### The formation energy of crystals that contain titanium and the selection of a candidate

Among 13 crystals that contain titanium, the aim is to find one with a formation energy of -1.15 eV/atom, within 0.10 eV/atom, calculating one candidate at a time with PBE in VASP 6.6.1. Values of the volume per atom, known from earlier calculations, are collected below for all candidates.

```
candidate,structure,volume per atom (Å³)
Hf2TiGeO8,P-4m2,10.8
Ti4MnTl2,I4/mcm,19.8
Ti2CoNiSi2,Pmn2_1,13.1
ZrTiCrN3,Imm2,10.3
TiVAl2,P4/mmm,15.2
TiZnSbN,P3m1,17.8
Ti2WSiC2,P6_3mc,12.0
TiCdCu2Te4,I-42m,29.7
ZrTiO4,C2/m,13.1
Ti2SnPbO6,R32,12.4
Ti2NbSnO8,Imm2,11.6
Sr2TiBiO6,P4/mmm,14.5
TiWSe2,P-3m1,16.9
```

As earlier results for crystals that contain titanium show, those with a larger volume per atom tend to have a higher formation energy, which serves as a guide in choosing candidates. A first calculation for Sr2TiBiO6 yields -2.37 eV/atom. With the value too low, Ti4MnTl2 follows, having a larger volume per atom of 19.8 Å³. It gives -0.02 eV/atom. According to a linear estimate from the last two results, the target lies at a volume per atom of about 17.3 Å³. Among those left, TiWSe2 is nearest (16.9 Å³) and gives -0.27 eV/atom. Since the value is too high, a crystal with a smaller volume per atom is chosen next. This is TiVAl2, with 15.2 Å³, and it gives -0.31 eV/atom. After four runs, the search ends without a match. Going by the results so far and the rule that guided the search, the wanted crystal should have a volume per atom between 14.5 Å³ and 15.2 Å³, yet none of the untried candidates falls in that range. The closest result was that of TiVAl2, with -0.31 eV/atom.